## Searching crystals of space group I4/mmm for a target formation energy

Which of 10 crystals of space group I4/mmm has a formation energy of -2.30 eV/atom, within 0.09 eV/atom? We calculated the formation energy with PBEsol in the unnamed code, one candidate at a time.

The candidates and their mean nearest-neighbour distance, taken from earlier calculations, are given below.

| candidate | mean nearest-neighbour distance (Å) |
|---|---|
| Sr5CaNb2O8 | 2.4037 |
| Ti2Pb3O7 | 2.1192 |
| Ga4Ag3 | 2.8411 |
| InCuPd2 | 2.7212 |
| Ni4AgSn2Sb | 2.5507 |
| Ba2Fe2Se2Cl2O | 2.6421 |
| Sr2Ti2As2OF2 | 2.3524 |
| CaCu2 | 2.6071 |
| Ba3Tl2O6 | 2.2858 |
| Ti6Ta5NbAl12 | 2.8034 |

We guided the choice by a trend seen in earlier results for crystals of space group I4/mmm. Those with a larger mean nearest-neighbour distance mostly show a higher formation energy. For Sr2Ti2As2OF2, the first candidate, the formation energy is -2.43 eV/atom. To raise the result, we chose Sr5CaNb2O8, whose mean nearest-neighbour distance is larger (2.4037 Å). This gives -2.27 eV/atom. Its value matches -2.30 eV/atom within the tolerance, so this crystal is the one we looked for.